At what biaxial strain in the (0001) plane does the band gap of MgCN2 (R-3m) reach 4.43 eV, to within 0.01 eV? We answer this with calculations using r2SCAN in VASP. Only the settings -1.2, 0, +1.2 and +2.4 % are open to calculation, so the search proceeds over this list alone.

The first run, at 0 %, gives 4.25 eV. This is too low, and a single run does not tell us which way to go, so we make a second run at -1.2 %. It gives 4.14 eV.

Drawing a straight line through the last two results, we expect the target near +2.0 %. We therefore run at +2.4 %, the closest setting available, and obtain 4.43 eV. That is close enough to 4.43 eV to meet the tolerance, and the search is therefore finished.

For reference, every run from this exercise is collected in the following table in the order it was carried out.

```
strain (%)  band gap (eV)
0                    4.25
-1.2                 4.14
2.4                  4.43
```